Search for the pressure that gives TaNb6N7 (R-3) a target lattice parameter a

The pressure is to be found at which TaNb6N7 (R-3) has a lattice parameter a of 8.343 Å, within 0.004 Å. Calculations are done with PET-OMat-S in UPET. Runs are restricted to the settings 0, 3, 6 and 9 GPa.

First, 0 GPa is tried, giving 8.403 Å.

The value so far is too high. Since pressure usually shortens the lattice parameters, 6 GPa was run next. It gave 8.345 Å.

This is within the tolerance of the target, and the search ends.